For Al2O3 (C2/m), a minimum direct gap of 5.93 eV is wanted, with a tolerance of 0.02 eV. The biaxial strain in the (001) plane is changed from run to run, and the minimum direct gap is calculated each time with r2SCAN in VASP 6.6.1. The structures were not relaxed in these calculations. They had already been relaxed with PBEsol. Calculations can be run only at the following settings: -3, -2, -1 and 0 %.

First, the calculation is run at 0 %, giving 5.78 eV. The search was started at an extreme setting, and the result came out too low. Only one direction is left open. With -1 %, the next run yields 5.94 eV. The required accuracy has been reached, and the search is finished with two runs. By interpolation between the runs, a value of exactly 5.93 eV is expected at about -0.94 %.